This section determines, by PET-MAD-S 1.6 calculations in UPET 0.3.1, the biaxial strain in the (010) plane that brings the maximum zone-centre phonon frequency without LO shift of ScNbSi2 (Pmn2_1) to 424.9 cm⁻¹ with a tolerance of 3.0 cm⁻¹. It should be borne in mind that the workflow permits runs at -2.4, -1.2, 0, +1.2 and +2.4 % alone.

Starting at -1.2 % yields 441.7 cm⁻¹. That is too high, but which way to go is not yet known from one run. A trial at +1.2 % gives 410.4 cm⁻¹. A straight line through the last two runs reaches the target at about +0.1 %. The nearest available setting is 0 %, which gives 426.8 cm⁻¹. This falls within tolerance, so the search is complete after three runs.